Selection from crystals that contain gallium for a given band gap

10 crystals that contain gallium are candidates. Target band gap: 2.39 eV, within 0.10 eV. Each is calculated in turn with GLLB-SC in GPAW. Relaxation of the structures was done earlier, with PBEsol.

Known mean atomic mass of the candidates:

| candidate | mean atomic mass (u) |
|---|---|
| Al2GaAs2P (Imm2) | 51 |
| Al2GaInN4 (P4/mmm) | 37 |
| GaAl3As4 (Amm2) | 56 |
| Ga4As3P (Pc) | 67 |
| Ga2CdSe4 (P1) | 81 |
| ZnGa2Te4 (I-4) | 102 |
| AlGaB2N4 (P3m1) | 22 |
| NaGaO2 (Pna2_1) | 31 |
| Na2Ga2Te3Se (Fmm2) | 81 |
| BaGaGeH (P3m1) | 70 |

In earlier results for crystals that contain gallium, the band gap is mostly smaller when the mean atomic mass is higher. This is used to pick candidates.

The first candidate, BaGaGeH, gives 0.65 eV. The result is too low, so Al2GaInN4 follows, its mean atomic mass lower at 37 u. Result 2.38 eV. This crystal lies within tolerance of the target, and the search is complete.